# Screening crystals that contain phosphorus for a target Debye temperature

Which of 15 crystals that contain phosphorus reaches a Debye temperature of 178.76 K, within 20.00 K? To answer this, the Debye temperature is computed with SevenNet-l3i5 in SevenNet 0.13.0 for one candidate at a time.

As a starting point, the workflow draws on earlier calculations of the mean nearest-neighbour distance, listed here for every candidate.

\begin{tabular}{lrr}
\hline
candidate & structure & mean nearest-neighbour distance (Å) \\
\hline
In5Sb2As2P & Imm2 & 2.6880 \\
AlB2P3 & Imm2 & 2.0303 \\
Ru2SiP & Pmc2\_1 & 2.3533 \\
In3AsPN & P3m1 & 2.4068 \\
Mg2ZnSi2GeP6 & Cm & 2.2969 \\
Ga2SbP & P-4m2 & 2.4843 \\
ZrCoP & P-62m & 2.4664 \\
In3Sb2P & Pmm2 & 2.7218 \\
PNO & I2\_12\_12\_1 & 1.5846 \\
W3P2N & P-62c & 2.3464 \\
Ga5AsP4 & R3m & 2.3890 \\
In4SbAsP2 & Pmm2 & 2.6505 \\
Ga6PN5 & Cm & 1.9955 \\
Ga4SbP3 & Amm2 & 2.4158 \\
Ga4Sb2AsP & Pm & 2.4794 \\
\hline
\end{tabular}

Among crystals that contain phosphorus, earlier results show that those with a larger mean nearest-neighbour distance mostly have a lower Debye temperature. This guides the choice of the next candidate.

Starting the search, Ga4Sb2AsP is calculated first and gives 254.94 K. Since the result lies above the target, a crystal with a larger mean nearest-neighbour distance is taken next: In4SbAsP2, at 2.6505 Å, which gives 231.48 K. This is too high, so the next candidate should have a larger mean nearest-neighbour distance. The choice is In3Sb2P, whose mean nearest-neighbour distance is 2.7218 Å, and it gives 190.65 K. This crystal satisfies the target within the tolerance, which ends the search after three runs.